The question is at which pressure the density of states near the Fermi level of Nb (bcc) comes to 1.416 states/eV per atom, within 0.005 states/eV per atom. It is settled by WC calculations run in Elk. Before these runs, all structures were relaxed using PBEsol. The settings open to us are limited to 0, 4, 8 and 12 GPa.

A first calculation at 0 GPa yields 1.479 states/eV per atom. First run at an end of the range: too high. Remaining settings all lie on one side, and 4 GPa is next, with 1.446 states/eV per atom.

The last two runs give a linear estimate of about 7.6 GPa. Nearest available: 8 GPa, with 1.415 states/eV per atom. Target reached within the tolerance after three runs, so no further runs are needed.